## Finding the shear strain between [001] and [110] that gives BaSnO3 (cubic perovskite) a desired minimum direct gap

To find out which shear strain between [001] and [110] gives BaSnO3 (cubic perovskite) a minimum direct gap of 1.894 eV, within 0.007 eV, we carry out a series of G0W0@PBE calculations in VASP 6.6.1. These calculations start from structures previously relaxed with PBE. Calculations are available only at the following settings: 0, +1.2, +2.4 and +3.6 %.

A first calculation at 0 % yields 1.937 eV. Starting at the limit of the range, the first run gave too high a value. The remaining settings all lie on one side of it. Of these, +1.2 % comes next. Its run gives 1.897 eV. That is close enough to the target of 1.894 eV, and the search stops.